Goal of this search: a minimum direct gap of 0.758 eV for Al3GaSb2P2 (P-4m2), with a tolerance of 0.005 eV. The setting varied is biaxial strain in the (001) plane. Calculations use PBE+D3(BJ) in Quantum ESPRESSO 7.5. Each crystal structure was first relaxed with PBE, then used in these calculations. The choice of settings is fixed. Calculations can be done at 0, +1, +2 and +3 %, and at no other values.

The first run, at +2 %, gives 0.725 eV. Below target. To learn which way to move, a second run is made at 0 %. It gives 0.788 eV. Draw a straight line through the last two results. It hits the target at about +1.0 %. We run the nearest setting, +1 %, and get 0.760 eV. It meets the tolerance. In total the search took three runs.